For CsPb2Cl5 (I4/mcm), the question was at which pressure its minimum direct gap would equal 6.186 eV, to within 0.010 eV. Runs with GLLB-SC in GPAW 26.7.0 were made to answer it. The crystal structures had been relaxed with PBEsol before these calculations were made. Only the settings 0, 1, 2 and 3 GPa were available for the runs.

Starting at 0 GPa, the first result was 6.287 eV. Since the first run was at the limit of the range and gave too high a value, every remaining candidate lay on one side of it. The following run used 2 GPa and returned 6.163 eV. Since the target fell between the values at 0 GPa and 2 GPa, 1 GPa was chosen next. It gave 6.227 eV. The target of 6.186 eV lay between the results for 1 GPa and 2 GPa, which were neighbouring settings, but neither result was within the tolerance. The closer of the two was 2 GPa, with 6.163 eV. A straight line between the two results reached the target at about 1.6 GPa.